Search for a specified work function among films that contain silver

Which of 13 films that contain silver has a work function of 4.00 eV, to within 0.07 eV? To answer this, the work function is calculated for individual candidates in turn, using PBE in the unnamed code.

Earlier calculations provide the mean nearest-neighbour distance for each candidate. These values are given in the following table.

```
candidate,crystal structure,film,mean nearest-neighbour distance (Å)
Li2AgGe(0001),R-3m,14.4 Å,2.6001
Ag5Se3Br2(110),–,"10 Å, Br at the surface",2.5608
AlAg(11-20),R-3m,4.4 Å,2.8035
Ag5Te2Se3(110),–,"10 Å, Te at the surface",2.5952
Ag3Sn(100),Pmmn,9.8 Å,2.9655
Ni2AgAu(010),C2/m,4.2 Å,2.5269
Mg2ZnAg(110),Heusler,11.7 Å,2.8510
Ti8Ag2O5(10-11),–,"11 Å, Ag at the surface",2.0882
SrAg2Hg(001),Cmcm,7.5 Å,2.9375
AlCuAg(100),I4mm,7.9 Å,2.5816
ScAg2(110),I4/mmm,12.6 Å,2.9012
Al5Cu5Ag3Pt2(100),–,"8 Å, Pt at the surface",2.5547
In2Ag(101),I4/mcm,8.9 Å,2.9151
```

Earlier results for films that contain silver show that those with a larger mean nearest-neighbour distance mostly have a smaller work function. This guides the choice of the next candidate.

A first calculation, for In2Ag(101), gives 3.92 eV. The result lies below the target, so ScAg2(110) is taken next because of its smaller mean nearest-neighbour distance of 2.9012 Å. It gives 4.04 eV. This crystal meets the target of 4.00 eV within the tolerance and is the one sought.